### Biaxial strain in the (001) plane required for a target strain normal to the plane in IrWO5 (Amm2)

This section finds, by MACE-MPA-0 calculations in MACE, the biaxial strain in the (001) plane at which the strain normal to the plane of IrWO5 (Amm2) comes within 0.08 % of -0.36 %. Calculations are available only at -1.6, -0.8, +0.8 and +1.6 %.

Starting at +1.6 %, the value obtained is -0.68 %. It is known that a crystal that is stretched in a plane usually gets thinner across it. As the value so far is too low, the search continued with +0.8 %. The result was -0.36 %. The deviation from the target -0.36 % is within the tolerance, so the search stops here.